Calculations with PBE+D3(BJ) (VASP) are used to find the thickness of a film with (001) faces that brings the minimum direct gap of KCl (rock salt) to 5.02 eV, within 0.01 eV. Input structures were relaxed with PBEsol in a separate step. Calculations are available only at the following settings: 6.2, 9.4, 12.5 and 15.6 Å.

The search starts at 6.2 Å, giving 4.99 eV. With the first result, obtained at the end of the range, lying below the target, the remaining candidates all lie on one side. 9.4 Å follows and yields 5.02 eV. The setting 9.4 Å yields 5.02 eV, which satisfies the target of 5.02 eV. Two runs were needed.